# Dependence of the mean nearest-neighbour distance of AlGa3O6 (Cm) on the share of Ga replaced by In

Which share of Ga replaced by In brings the mean nearest-neighbour distance of AlGa3O6 (Cm) to 1.874 Å, within 0.006 Å, was established by successive MACE-MPA-0 calculations with MACE. Calculations are available only at 0, 33.3, 66.7 and 100 %, so the search is confined to these settings.

At 100 %, the initial run yields 1.971 Å. With the first run placed at one end of the range of settings and its result too high, the remaining candidates all lay on one side, and the following run, at 66.7 %, gave 1.889 Å. The previous step fell short of the target, so the setting was taken further, to 0 %, where the value is 1.851 Å. A linear estimate based on the two most recent runs places the target near 40 %, so the next calculation is made at 33.3 %, the closest available setting. It yields 1.872 Å. This is close enough to the target of 1.874 Å, and the search ended after four runs.